Searching crystals that contain indium for a wanted shear modulus

Among 13 crystals that contain indium, we look for one that reaches a shear modulus of 24 GPa, within 2 GPa, calculating each candidate with MACE-MPA-0 in MACE 0.3.16. The table below lists the formation energy of every candidate, taken from earlier calculations.

<table>
<tr><th>candidate</th><th>formation energy (eV/atom)</th></tr>
<tr><td>YInSi2O7 (C2)</td><td>−2.8948</td></tr>
<tr><td>GaInTe2 (P4/mmm)</td><td>−0.2764</td></tr>
<tr><td>AlInSbAs (Pmm2)</td><td>−0.2196</td></tr>
<tr><td>LiIn (CsCl type)</td><td>−0.2901</td></tr>
<tr><td>Y2InCu3O6 (C2/m)</td><td>−2.0612</td></tr>
<tr><td>In2SbP (P-4m2)</td><td>−0.1390</td></tr>
<tr><td>Al3GaInN5 (R3m)</td><td>−0.9094</td></tr>
<tr><td>NbInPb2O6 (Amm2)</td><td>−1.9025</td></tr>
<tr><td>In2CuAg (Pmm2)</td><td>0.0997</td></tr>
<tr><td>AlInBiAs (P3m1)</td><td>−0.0477</td></tr>
<tr><td>Al2GaIn3Sb6 (P-4m2)</td><td>−0.1363</td></tr>
<tr><td>InBAsP (Pmn2_1)</td><td>0.0638</td></tr>
<tr><td>Al2InBSb2AsP (Pmm2)</td><td>−0.0077</td></tr>
</table>

The choice follows a trend from earlier results for crystals that contain indium: those with a higher formation energy mostly have a lower shear modulus.

For YInSi2O7, the first candidate, the calculated shear modulus is 59 GPa.

Since the value is too high, we choose Al3GaInN5, with a higher formation energy of −0.9094 eV/atom. The calculation gives 91 GPa.

Against the rule of thumb, Al3GaInN5 takes us further from the target. The formation energy does not decide the outcome alone. A higher formation energy should bring the value down, so we try In2CuAg (0.0997 eV/atom) and find 8 GPa.

A straight line through the last two results puts the target at a formation energy of about −0.0948 eV/atom. Among the crystals left, Al2GaIn3Sb6 comes nearest with −0.1363 eV/atom, and it gives 20 GPa.

A linear estimate from the last two results points to a formation energy near −0.2150 eV/atom. The closest remaining candidate is AlInSbAs (−0.2196 eV/atom), which yields 23 GPa.

The crystal thus fulfils the condition, and the search ends after five runs.